# ZrSe3 (P2_1/m): the strain along [100] under uniaxial stress that gives a chosen band gap

This search looks for the strain along [100] under uniaxial stress that gives ZrSe3 (P2_1/m) a band gap of 0.435 eV, within 0.006 eV. All runs use optB88-vdW in CP2K. Geometry relaxation was done separately, using r2SCAN+D3(BJ). Calculations can be done for -0.75, 0, +0.75 and +1.5 % and for no other settings.

Starting point: 0 %. Result: 0.359 eV.
This is too low. One run does not show which way to go, so a second run is made at -0.75 %. It gives 0.322 eV.
By a straight line through the last two results, the target lies near +1.54 %. +1.5 % is the closest setting available. It yields 0.433 eV.
This is within the tolerance. The search ends here.